Target for this series: a volume per atom of 12.81 Å³ for TaNi2 (I4/mmm), within 0.01 Å³, by adjusting the strain along [110] under uniaxial stress. Calculations are done with PBEsol in the unnamed code. No settings other than -1, 0, +1 and +2 % could be computed in this series.

A first calculation was made at 0 %. It gave 12.77 Å³.

Given that stretching a crystal usually gives it more volume, a value that is too low indicates on which side the next setting should lie. Accordingly, +2 % was chosen and gave 12.91 Å³.

According to a linear estimate based on the last two runs, the target lies at about +0.6 %. The nearest possible setting is +1 %, and it gave 12.84 Å³.

No available setting gives a result within the tolerance. The two settings on either side of the target of 12.81 Å³ are 0 % and +1 %, and the closer of them is +1 %, which gave 12.84 Å³. Linear interpolation between their results indicates a setting of about +0.6 %.